Selecting among crystals of space group P3m1 that contain phosphorus by transverse speed of sound

Which of 8 crystals of space group P3m1 that contain phosphorus has a transverse speed of sound of 3.40 km/s, within 0.03 km/s? The transverse speed of sound is calculated with LDA in CP2K 2026.2, one candidate at a time.

The table lists the known mean atomic mass of every candidate.

```
candidate   mean atomic mass (u)
Al2GaIn3P6                  54.5
Al3AsPN                     33.5
GaIn2BiP2                   95.0
GaIn2SbP2                   80.5
GaIn2AsP2                   72.7
AlGaInP3                    50.7
Al2GaAs2P                   50.8
AlGaSbP                     62.4
```

Among crystals of space group P3m1 that contain phosphorus, a higher mean atomic mass has mostly gone with a lower transverse speed of sound in earlier results. The search uses this to pick the next candidate.

The first candidate is GaIn2BiP2, with a transverse speed of sound of 2.25 km/s. The target lies above this value, so AlGaInP3, at a lower mean atomic mass of 50.7 u, is calculated next: 3.38 km/s. This crystal satisfies the target, and no further candidates are needed.